The strain along [100] under uniaxial stress that brings ZnCdSn2Sb4 (I-4) to a chosen volume per atom

Which strain along [100] under uniaxial stress puts the volume per atom of ZnCdSn2Sb4 (I-4) at 33.85 Å³, allowing 0.01 Å³ either way? Runs with MACE-MPA-0 in MACE 0.3.16 provide the answer. Runs were possible at a fixed set of values, namely -3, -2, -1 and 0 %.

At 0 %, the first calculation yields 34.06 Å³. A known effect guides the next step: stretching a crystal usually gives it more volume. The value so far is too high. So the search moves to -2 %. That run gives 33.92 Å³. By a linear estimate, the target lies near -3.0 %. The next run uses the closest setting, -3 %. It returns 33.85 Å³. That is within the tolerance, so the search ends here.